We look for a formation energy of −1.2196 eV/atom, within 0.0300 eV/atom, among 13 crystals that contain cadmium. The candidates are calculated one after the other with LDA, run in CP2K. Earlier calculations provide a useful starting point. The table lists the mean nearest-neighbour distance of every candidate.

\begin{tabular}{lrr}
\hline
candidate & structure & mean nearest-neighbour distance (Å) \\
\hline
Zn3CdSe3S & R3m & 2.3883 \\
Zn2CdTe2S & Cm & 2.4501 \\
KYCdN2 & P-4m2 & 2.4196 \\
ZrCdS3 & R-3c & 2.4782 \\
CdGeBr2O2 & Pmm2 & 2.1652 \\
AlGaCdTe4 & I-4 & 2.6406 \\
MgZn2CdS4 & P3m1 & 2.3445 \\
AlInCdO4 & R3m & 1.9807 \\
Cd4SnTe2S3 & I4mm & 2.6921 \\
Cd3Se2S & P3m1 & 2.5621 \\
Na2CdSe2 & Ibam & 2.7146 \\
Cd3Se2S & P-3m1 & 2.7519 \\
CdSiAs2 & I-42d & 2.4168 \\
\hline
\end{tabular}

Among crystals that contain cadmium, a larger mean nearest-neighbour distance has mostly gone with a higher formation energy in earlier results. This helps us decide which candidate to try.

We start the search with Cd4SnTe2S3 and obtain −0.4046 eV/atom. That is too high, so next we pick a crystal with a smaller mean nearest-neighbour distance: MgZn2CdS4, at 2.3445 Å. It gives −0.9646 eV/atom. A straight line through the last two results puts the target at a mean nearest-neighbour distance of about 2.1862 Å. Of the crystals left, CdGeBr2O2 comes nearest, with 2.1652 Å. It gives −1.2075 eV/atom. That value is near enough to the target, and we stop here with this crystal.